We ask at which strain along [001] under uniaxial stress the minimum direct gap of CdTe (zinc blende) reaches 0.725 eV, within 0.005 eV, and answer this with PBE+D3(BJ) calculations in SIESTA. Runs are available at 0, +1.2, +2.4 and +3.6 % and at no other settings.

Our first calculation was done at 0 %. It yields 0.783 eV.

Because the first run was already at a limit of the range and came out too high, the remaining choices all fall on one side. +2.4 % was next in line and produced 0.722 eV.

This is within the tolerance of the target value, so the search ends here after two runs.